Which of these 12 crystals of space group P3m1 that contain sulfur reaches a minimum direct gap of 0.856 eV, within 0.070 eV? Candidates are calculated singly with PBEsol in GPAW.

Below, mean nearest-neighbour distance for each candidate, taken from earlier calculations.

```
candidate,mean nearest-neighbour distance (Å)
Al2CS,2.04
MgZn2S3,2.34
CuAsS2,2.31
Sr3SiS,3.02
Na3LiS4,2.48
Mg6SeS5,2.45
Pb4TeSe2S,2.92
Mg2Zn4Te3S3,2.42
CdPbS2,2.59
HgPb2SeS2,2.87
BeCd2S3,2.31
CdPb2SeS2,2.85
```

For crystals of space group P3m1 that contain sulfur, earlier results show that those with a larger mean nearest-neighbour distance mostly have a smaller minimum direct gap, so the choice follows mean nearest-neighbour distance. The search begins with Al2CS, giving 2.210 eV. Too high, so the next pick has a larger mean nearest-neighbour distance: CdPbS2, 2.59 Å, giving 1.772 eV. This is too high, so a crystal with a larger mean nearest-neighbour distance comes next: Pb4TeSe2S, with a mean nearest-neighbour distance of 2.92 Å. It gives 0.902 eV. This crystal meets the tolerance and ends the search.